**Search among crystals that contain selenium for a target Debye temperature**

Target: a Debye temperature of 289 K, within 5 K. Candidates: 13 crystals that contain selenium. Each is calculated in turn with r2SCAN+D3(BJ) in the unnamed code. Volume per atom for each candidate, from earlier calculations:

| candidate | volume per atom (Å³) |
|---|---|
| TeSe5 (C2) | 28.3 |
| Zn3Hg3Te2Se3S (P31m) | 26.8 |
| ZrSe2 (Pca2_1) | 23.0 |
| TeSe (C2) | 30.4 |
| Te5Se (C2) | 33.1 |
| PdTeSe (P3m1) | 21.9 |
| ZrSe2 (I4_1/amd) | 26.2 |
| Zn2Hg2TeSe2S (R3m) | 26.2 |
| ZnHgTeSe (R3m) | 28.5 |
| InAgSe2 (I-42d) | 27.6 |
| Mg4Hg2Te3Se3 (P3m1) | 30.1 |
| ZnHgSeS (R3m) | 23.8 |
| Na7LiSe4 (P-43m) | 24.4 |

For crystals that contain selenium, earlier results indicate that the Debye temperature is mostly lower where the volume per atom is larger. The search uses this to decide which candidate to try. The first candidate is TeSe. Its Debye temperature is 160 K. Too low. Next is a crystal with a smaller volume per atom, ZrSe2 (Pca2_1) at 23.0 Å³. Result: 291 K. This is the one that was looked for, with the target of 289 K met.